Searching sheets that contain selenium for a target electron affinity

The aim is to find, among 11 sheets that contain selenium, one with an electron affinity of 4.883 eV to within 0.020 eV. I compute the electron affinity for one candidate at a time using PBE+D3(BJ) in PySCF 2.15.1. I start from the band gap values of the candidates, known from earlier calculations and collected in the following table.

```
candidate	form	band gap (eV)
Bi2Sb2Te5Se	single layer	0.8
Bi2Sb4Te6Se3	single layer	0.8
BiSb3Te4Se2	single layer	0.7
Sb2Se3	single layer	0.6
GaSe	2 layers	1.5
GaInSeS	3 layers	0.9
GaInSe2	2 layers	1.1
Sn2Se3S	single layer	0.8
InSe	3 layers	0.8
InBiTeSe2	single layer	0.5
Sb2TeSe2	3 layers	0.3
```

Among sheets that contain selenium, a larger band gap has mostly gone with a smaller electron affinity in earlier results, and I rely on this to choose among the candidates.

Bi2Sb4Te6Se3 is calculated first and gives 4.292 eV.

The result falls short of the target. I therefore choose Sb2TeSe2, whose band gap is smaller at 0.3 eV, and obtain 4.914 eV.

The value lies above the target, so I select Sb2Se3, with a larger band gap of 0.6 eV. I find 4.876 eV.

The value agrees with 4.883 eV within the tolerance, so this crystal is the answer to the search.